# Matching a set elastic constant C13 within a group of crystals of space group P3m1

Which of 14 crystals of space group P3m1 has an elastic constant C13 of 41 GPa, within 5 GPa? The elastic constant C13 is calculated for one candidate at a time, with PET-OMAD-S in UPET 0.3.1. The table lists the candidates with their formation energy. The values come from earlier calculations.

\begin{tabular}{lr}
\hline
candidate & formation energy (eV/atom) \\
\hline
Mg3Sn3SeS5 & -0.91 \\
Al3GaPN3 & -0.84 \\
TaVN & -0.98 \\
In2B2Sb3P & 0.28 \\
Al2InN3 & -0.89 \\
AlInAs2N4 & 0.19 \\
HfTi2CN2 & -1.63 \\
Al2InP2N & -0.43 \\
Cd4HgS5 & -0.54 \\
RbGaSbH & -0.33 \\
GaInBAs3 & 0.08 \\
CaMg2BiAs & -0.73 \\
Sc2CS & -0.86 \\
Al3P2N & -0.59 \\
\hline
\end{tabular}

Earlier results for crystals of space group P3m1 show that those with a higher formation energy mostly have a lower elastic constant C13. This trend guided the choice of candidates.

Mg3Sn3SeS5 is calculated first. Its elastic constant C13 comes out as 49 GPa. This exceeds the target. Al3GaPN3 is chosen next, since its formation energy of -0.84 eV/atom is higher. The result is 90 GPa. For Al3GaPN3, the value went the wrong way. So the formation energy alone does not decide the result. The search goes on. With the value too high, the next candidate is RbGaSbH, with a higher formation energy (-0.33 eV/atom). It yields 15 GPa. A linear estimate from the last two results gives a formation energy of about -0.51 eV/atom. The closest remaining crystal is Cd4HgS5, at -0.54 eV/atom. Its result is 44 GPa. This crystal is therefore the one sought.